Target net spin moment per atom among films with (110) faces that contain palladium

Sought is a crystal among 10 films with (110) faces that contain palladium whose net spin moment per atom is 1.0 μB (within 0.1 μB). Candidates are calculated one after the other with PBEsol, using GPAW 26.7.0. From earlier calculations, the following values of density of states near the Fermi level are available for the candidates:

| candidate | crystal structure | film | DOS within 0.2 eV of the Fermi level (states/eV per atom) |
|---|---|---|---|
| MnCoNiPd(110) | Pmm2 | 4.2 Å | 1.113 |
| MnFeNiPd(110) | P4mm | 7.6 Å | 0.764 |
| Co3Pd(110) | Pmmm | 6.2 Å | 1.112 |
| Co4AgPd(110) | – | 7 Å, Ag at the surface | 0.892 |
| CoNiPd(110) | I4mm | 3.7 Å | 1.372 |
| FeCoPd(110) | I4mm | 9.7 Å | 1.063 |
| FePdRh2(110) | – | 8 Å, Fe at the surface | 1.370 |
| CoNiPd2(110) | Pmmm | 4.3 Å | 1.496 |
| Mn2CoPd(110) | P4/mmm | 4.1 Å | 1.146 |
| Fe3Pd(110) | Fm-3m | 8.3 Å | 0.963 |

The candidates were chosen with the help of a trend seen in earlier results for films with (110) faces that contain palladium: where the density of states near the Fermi level is higher, the net spin moment per atom is mostly smaller.

1. The first candidate is Co4AgPd(110), for which 1.2 μB is obtained.
2. Since the value is too high, a higher density of states near the Fermi level is looked for. Fe3Pd(110) (0.963 states/eV per atom) is chosen and gives 2.2 μB.
3. With Fe3Pd(110), the result moved away from the target instead of toward it. The density of states near the Fermi level is evidently not all that counts, and further candidates are tried. Since the value is too high, a higher density of states near the Fermi level is looked for. CoNiPd2(110) (1.496 states/eV per atom) is chosen and gives 0.8 μB.
4. Following a straight line through the last two results, a density of states near the Fermi level of about 1.420 states/eV per atom should fit. CoNiPd(110), with 1.372 states/eV per atom, is the nearest remaining and gives 1.0 μB.

The search is complete at this point. The crystal sought is this one, found after four runs.